**Selection among crystals of space group P-4m2 by estimated Vickers hardness**

This search looks for a crystal with an estimated Vickers hardness of 5.42 GPa, within 0.20 GPa, among 15 crystals of space group P-4m2. Each candidate is calculated separately with PBEsol as implemented in the unnamed code. The table below lists the bulk modulus of each candidate, taken from earlier calculations.

```
candidate	bulk modulus (GPa)
In2AsP	60.32
Si3Ge	87.62
GeSn2C	78.24
GaIn3Sb2As2	50.26
In2AsN	84.07
Ga2AsP	76.84
AlGa3Sb4	52.56
AlGaIn2Sb4	46.05
Al2AsP	79.37
Al2GaInSb4	50.50
GaInP2	74.70
GaInAsP	68.05
SiGe3	74.76
Ge3Sn	58.43
Al3AsP2	81.84
```

Earlier results for crystals of space group P-4m2 show that those with a higher bulk modulus mostly have a higher estimated Vickers hardness. This guides the choice of candidates.

The search begins with AlGa3Sb4, which gives 4.65 GPa. Since the value falls short of the target, the search moves to a higher bulk modulus and takes Ge3Sn (58.43 GPa). Its result is 5.43 GPa. This lies within the tolerance, which identifies this crystal as the one sought.